We searched for the shear strain between [1-100] and [11-20] that brings the band gap of GaN (wurtzite) to 1.75 eV within 0.01 eV, using PBEsol in Quantum ESPRESSO 7.5. We can run at 0, +2.25, +4.5 and +6.75 % and at no other setting.

The first run, at 0 %, gives 1.90 eV. With the first run at an extreme setting and its value too high, the search can only continue to one side. +2.25 % gives 1.83 eV. A linear estimate from the last two runs puts the target at about +4.8 %, so we run the closest setting, +4.5 %, and get 1.75 eV. That matches 1.75 eV within tolerance, so the search stops here, after three runs.

In order of execution, the runs were as follows.

| strain (%) | band gap (eV) |
|---|---|
| 0 | 1.90 |
| 2.25 | 1.83 |
| 4.5 | 1.75 |